# Tuning the volume per atom of HfNbO4 (P-4m2) by pressure

This memo records a search for the pressure at which HfNbO4 (P-4m2) reaches a volume per atom of 9.7 Å³, give or take 0.1 Å³. All runs use PBEsol in Quantum ESPRESSO. I can run the calculation at 0, 5, 10, 15 and 20 GPa and at no other setting.

Starting point: 10 GPa, with a result of 10.1 Å³. The value so far is too high. Since pressure lowers the volume per atom, I moved to 20 GPa, which gave 9.7 Å³. This value is acceptable, and I stopped the search.